Which of 8 crystals of space group I4/mmm had an elastic constant C11 of 285 GPa, within 6 GPa? The elastic constant C11 was calculated for one candidate at a time with PBEsol in the unnamed plane-wave code.

The formation energy of the candidates had been calculated before, and the values appear in the table below.

```
candidate,formation energy (eV/atom)
AlCuPd2,-0.6473
Ce2CuO4,-2.7203
Y2CuO4,-2.7655
Al4CoNiRu2,-0.6487
NbNi2Si2,-0.6563
Al4CuW,-0.1076
Nb8Sn,-0.0507
Ga7In,0.0373
```

For crystals of space group I4/mmm, earlier results suggested that a higher formation energy usually meant a lower elastic constant C11, so the search followed that lead.

Ga7In was calculated first. Its elastic constant C11 came to 88 GPa. With the result too low, the next pick was Ce2CuO4, whose formation energy was lower at -2.7203 eV/atom. It gave 281 GPa. The match was close enough to 285 GPa, and the search among the crystals ended with this one.